### Adjusting pressure to set the mean nearest-neighbour distance of Li2TaNbO6 (P4/m)

This search determines the pressure that brings the mean nearest-neighbour distance of Li2TaNbO6 (P4/m) to 2.048 Å, within 0.004 Å. Calculations use PBE and are performed in CP2K. Runs are available only at the following settings: 0, 5, 10 and 20 GPa.

First run: setting 0 GPa, result 2.059 Å.

The current result is too high. It is known that pressure usually brings the atoms closer together. Accordingly, 10 GPa is chosen next. Result: 2.023 Å.

A straight line through the two most recent results crosses the target at approximately 3.1 GPa. Calculated at 5 GPa: 2.039 Å.

Result of the search: no suitable setting. The target value 2.048 Å lies between the results for the neighbouring settings 0 GPa and 5 GPa. Of these, 5 GPa is closer, at 2.039 Å. Interpolating linearly between them places the target near 2.8 GPa.